This search covers 14 crystals of three elements and targets a mean nearest-neighbour distance of 1.957 Å within 0.030 Å. The mean nearest-neighbour distance is calculated for each candidate in turn, with MACE-MPA-0 in MACE. The candidates and their known mean atomic mass are as follows.

| candidate | mean atomic mass (u) |
|---|---|
| MgCr2S4 (spinel) | 36.65 |
| HfVN2 (P-6m2) | 64.36 |
| Cu2PtRh (I-4m2) | 106.27 |
| YCoNi (Imma) | 68.84 |
| Er2BiO2 (I4/mmm) | 115.10 |
| NaAgSe (I4/mmm) | 69.94 |
| NbAsO4 (Cmmm) | 38.64 |
| ZrTiN (Pmn2_1) | 51.03 |
| MgCu3O4 (P-43m) | 34.87 |
| Lu4S3O3 (Pm) | 84.41 |
| Co2CuW (P3m1) | 91.31 |
| Nb5Se3S (Cm) | 81.50 |
| TiCoSi4 (Amm2) | 36.52 |
| LaAl3O6 (P3m1) | 31.59 |

Since earlier results for crystals of three elements mostly pair a higher mean atomic mass with a larger mean nearest-neighbour distance, we choose candidates accordingly.

Our first calculation, for MgCr2S4, yields 2.426 Å.

The result is above the target. Next is LaAl3O6, with a lower mean atomic mass of 31.59 u, giving 1.924 Å.

By a linear estimate the target lies at a mean atomic mass of about 31.92 u. MgCu3O4 (34.87 u) is the nearest candidate left and gives 1.975 Å.

That matches the target of 1.957 Å, so this is the crystal sought.